# Search over pressure for the wanted minimum direct gap of V2ZnO6 (C2/m)

For V2ZnO6 (C2/m), we are looking for the pressure that gives a minimum direct gap of 3.537 eV within 0.006 eV. Each run is an HSE06 calculation in VASP 6.6.1. For the geometry, we relied on structures relaxed earlier with r2SCAN. Only 0, 2, 4, 6 and 8 GPa are open to us as settings for the runs.

Starting from 0 GPa, we get 3.630 eV. A value that is too high from the very end of the range narrows things down to one side. Our next run therefore used 2 GPa, and it returned 3.571 eV. From the last two points, a straight line hits the target at roughly 3.2 GPa. The closest setting on offer is 4 GPa, with a result of 3.535 eV. We are now within the tolerance of the target, so no further runs are needed. In total the search took three runs.

The table below lists every run described above, in the order in which it was done.

| pressure (GPa) | minimum direct gap (eV) |
|---|---|
| 0 | 3.630 |
| 2 | 3.571 |
| 4 | 3.535 |